Which of these 8 crystals of space group P2_1/c has a transverse speed of sound of 2.973 km/s, within 0.060 km/s? The transverse speed of sound is calculated with rigid-ion Morse in LAMMPS, one candidate at a time.

Earlier calculations give the volume per atom of each candidate, listed below.

```
candidate  volume per atom (Å³)
Ca2SiO4                   13.75
Ca2GeO4                   14.46
BaZrAl2O6                 13.27
Zn2SiSnO6                  9.70
Sc2ZnSiO6                  9.90
ZrO2                      11.80
MgSc2GeO6                 10.43
ZrSnO4                    11.37
```

Among crystals of space group P2_1/c, a larger volume per atom has mostly gone with a lower transverse speed of sound in earlier results, and the search uses that as a guide.

First up is Zn2SiSnO6. Its transverse speed of sound comes out at 3.931 km/s.

Since that is too high, we pick ZrO2, whose volume per atom is larger at 11.80 Å³. Its result is 4.580 km/s.

The rule of thumb fails for ZrO2, whose result is further from the target. So the volume per atom alone isn't enough, and the search continues. Since that is too high, we pick Ca2GeO4, whose volume per atom is larger at 14.46 Å³. Its result is 2.997 km/s.

This is the crystal the search was after, found after three runs.